This search goes through 12 crystals that contain oxygen to find one with a band gap of 1.69 eV within 0.10 eV. The calculations use SCAN in VASP, one crystal at a time. The geometries were taken from an earlier relaxation with PBE+D3(BJ). Known values of the mean atomic mass for the candidates are collected in this table.

```
candidate        mean atomic mass (u)
SnO (Cmc2_1)                     67.4
VOF3 (P-42_1m)                   24.8
CdPbO2 (P4mm)                    87.9
VOF3 (P4_1)                      24.8
ZnSnO2 (P4mm)                    54.0
ZnO (wurtzite)                   40.7
CdSnO2 (P4mm)                    65.8
ZnO (rock salt)                  40.7
CuSnO2 (P4mm)                    53.6
SiCO4 (Cmmm)                     17.3
VOF3 (Pnc2)                      24.8
MgPbO2 (Amm2)                    65.9
```

The choice of candidates is guided by earlier results for crystals that contain oxygen, in which a higher mean atomic mass mostly came with a smaller band gap.

1. Starting with VOF3 (P4_1), we obtain a band gap of 3.38 eV.
2. This is too high, so a crystal with a higher mean atomic mass is next: ZnSnO2, whose mean atomic mass is 54.0 u. It gives 1.70 eV.

It matches the target of 1.69 eV within the tolerance, and the search stops after two runs.